Calculations with PET-OMat-S in UPET are used to find at which biaxial strain in the (0001) plane the volume per atom of RbYS2 (R-3m) comes to 27.065 Å³, within 0.080 Å³. Runs are possible only at -3, -2, -1 and 0 %.

At 0 %, the first run gives 27.672 Å³.

So far the value is too high. We know that stretching a crystal usually gives it more volume. The search therefore moves to -2 % and obtains 26.897 Å³.

Between -2 % and 0 % the result crosses the target. At -1 % it is 27.283 Å³.

No available setting meets the target. The results for the neighbouring settings -2 % and -1 % bracket 27.065 Å³, but both lie outside the tolerance. -2 % comes closest, at 26.897 Å³. Between the two, a straight line gives about -1.6 %.

All runs described above are listed here in order.

```
strain (%)  volume per atom (Å³)
0                         27.672
-2                        26.897
-1                        27.283
```